The goal is to find the biaxial strain in the (111) plane that brings the density of SiC (zinc blende) to 3.22 g/cm³, with a tolerance of 0.01 g/cm³. Each run is a PBEsol calculation in Quantum ESPRESSO. You can only run the calculation at the following settings: -1, 0, +1 and +2 %.

Our first run is at −1 %. The result is 3.28 g/cm³. So far the value is too high. Since stretching a crystal usually lowers its density, the next run uses +1 %, which gives 3.17 g/cm³. A straight line through the last two runs reaches the target at about +0.1 %. The nearest available setting is 0 %, which gives 3.22 g/cm³. We are within the tolerance now, so the search stops here after three runs.